### Searching among sheets that contain hafnium for a crystal with a set ionisation energy

The task is to find, among 10 sheets that contain hafnium, one with an ionisation energy of 8.25 eV to within 0.05 eV. I run r2SCAN in GPAW for one candidate after another. Before these calculations, I relaxed the crystal structures with PBE+D3(BJ). From earlier calculations I already have the band gap for every candidate:

```json
[
  {"candidate": "HfO2", "form": "3 layers", "band gap (eV)": 5.168},
  {"candidate": "Hf2TiS6", "form": "2 layers", "band gap (eV)": 0.764},
  {"candidate": "HfSe2", "form": "parallel, Se over Se", "band gap (eV)": 0.743},
  {"candidate": "Hf2TiSe6", "form": "single layer", "band gap (eV)": 0.319},
  {"candidate": "ZrHfS4", "form": "2 layers", "band gap (eV)": 1.352},
  {"candidate": "HfS2", "form": "3 layers", "band gap (eV)": 1.431},
  {"candidate": "HfSnSe4", "form": "single layer", "band gap (eV)": 0.902},
  {"candidate": "HfSn3Se8", "form": "single layer", "band gap (eV)": 0.327},
  {"candidate": "HfTeS", "form": "parallel, S over Te", "band gap (eV)": 0.202},
  {"candidate": "Hf3Te2SeS3", "form": "single layer", "band gap (eV)": 0.392}
]
```

The choice follows what earlier results show for sheets that contain hafnium, namely that the ionisation energy tends to rise with the band gap.

1. The search begins with HfSn3Se8. Its ionisation energy is 6.11 eV.
2. That is too low, so I take a crystal with a larger band gap next: HfO2, whose band gap is 5.168 eV. It gives 8.22 eV.

This crystal meets the target, and I end the search.